Our aim is a volume per atom of 13.36 Å³ for WSi2 (I4/mmm), within 0.02 Å³, by choosing the biaxial strain in the (100) plane. We find the right setting through PBE calculations done with VASP 6.6.1. Keep in mind that runs are possible at -2.25, -1.5, -0.75 and 0 % and at no other settings.

The first run, at -0.75 %, gives 13.52 Å³. The result is too high. Physics helps with the next choice here: stretching a crystal usually gives it more volume. Following this, we move to -2.25 %, which gives 13.23 Å³.

Fitting a straight line to the last two points, we expect the target at roughly -1.58 %. The closest available choice, -1.5 %, yields 13.37 Å³. The result is within the tolerance of the target value, so no further runs are needed. In total the search took three runs.